Choice of the biaxial strain in the (100) plane for a prescribed maximum zone-centre phonon frequency without LO shift of BaCa2PbO (P4/mmm)

Calculations with PBE (VASP) are used to find the biaxial strain in the (100) plane that brings the maximum zone-centre phonon frequency without LO shift of BaCa2PbO (P4/mmm) to 289.0 cm⁻¹, within 1.0 cm⁻¹. Calculations are available only at the following settings: -0.5, 0, +0.5 and +1 %.

At 0 %, the initial calculation yields 281.9 cm⁻¹. The value falls short of the target, and the direction of change is not yet known. A run at +0.5 % gives 274.9 cm⁻¹. The linear estimate is −0.51 %. The nearest setting, −0.5 %, is calculated next and gives 289.1 cm⁻¹. As this is within tolerance of the target value, no further runs are needed.